Adjusting the mean nearest-neighbour distance of HfTiNbN3 (I4mm) by biaxial strain in the (110) plane

The aim is to find the biaxial strain in the (110) plane at which the mean nearest-neighbour distance of HfTiNbN3 (I4mm) reaches 2.14 Å, within 0.01 Å. This is determined by calculations with PBEsol in VASP. The set of admissible settings is restricted to -1.5, 0, +1.5 and +3 %.

The search begins at 0 %, where the result is 2.12 Å. With the value too low, the relation that stretching a crystal usually moves its atoms apart determines the side on which to continue. The run at +3 % returns 2.16 Å.

A linear estimate based on the last two results places the target near +1.5 %. The run is made at the closest available setting, +1.5 %, and yields 2.14 Å. The deviation from 2.14 Å is within the tolerance. The search is therefore complete after three runs.

All runs discussed in this section are collected in the following table, ordered as they were made.

\begin{tabular}{lr}
\hline
strain (\%) & mean nearest-neighbour distance (Å) \\
\hline
0 & 2.12 \\
3 & 2.16 \\
1.5 & 2.14 \\
\hline
\end{tabular}